Reaching a target lattice parameter c in TiSnPb2O6 (P4/mmm) by adjusting the pressure

Which pressure gives TiSnPb2O6 (P4/mmm) a lattice parameter c of 7.84 Å, within 0.01 Å? Calculations with PBEsol, carried out in GPAW 26.7.0, settle this. Runs can be carried out at 0, 3, 6 and 9 GPa, and at no other setting.

Starting at 0 GPa, the calculation returns 7.96 Å.

So far the value is too high. The relevant fact is that pressure usually shortens the lattice parameters. Accordingly, 3 GPa is tried next. Its result is 7.92 Å.

A linear estimate based on the two most recent runs gives about 9.0 GPa. The nearest setting available is 9 GPa, and the result there is 7.85 Å.

This lies within the tolerance of the target, and the search ends.